This search targets an in-plane Young's modulus of 162 N/m (within 3 N/m) among 10 sheets that contain germanium. I calculate candidates one by one with r2SCAN in VASP. I start from the mean nearest-neighbour distance values of the candidates, known from earlier calculations and collected in the following table.

| candidate | mean nearest-neighbour distance (Å) |
|---|---|
| GeI2 | 3.015 |
| Sc2GeTe2Se2 | 2.737 |
| GeSb2Te4 | 2.990 |
| Sc2Ge2S5 | 2.597 |
| Ge2Sb2S5 | 2.678 |
| Ge2Bi2S5 | 2.719 |
| GeSb2Te2Se2 | 2.860 |
| GeBi2Te4 | 3.035 |
| In2Ge2S5 | 2.613 |
| GeBi2Te2Se2 | 2.913 |

Since earlier results for sheets that contain germanium mostly pair a larger mean nearest-neighbour distance with a lower in-plane Young's modulus, I use the mean nearest-neighbour distance to pick which candidate to try.

I begin with GeBi2Te2Se2 and find an in-plane Young's modulus of 76 N/m. Too low. A crystal with a smaller mean nearest-neighbour distance comes next, namely Sc2Ge2S5 at 2.597 Å, which gives 161 N/m. This crystal is the one sought, as its value is close enough to 162 N/m to meet the tolerance.